The aim here is to find the shear strain between [001] and [110] that gives Zn2CdTe3 (I-4m2) a mean nearest-neighbour distance of 2.6558 Å, within 0.0006 Å. All runs use PBEsol, in the unnamed code. Values can be obtained at 0, +1.5, +3 and +4.5 %, but not in between.

The search starts at 0 %. This gives 2.6637 Å. Too high a result at the end of the range leaves only one direction open. The first run gave such a result. The next run therefore uses +3 %. It yields 2.6560 Å. The result is close enough to the target. The search took two runs.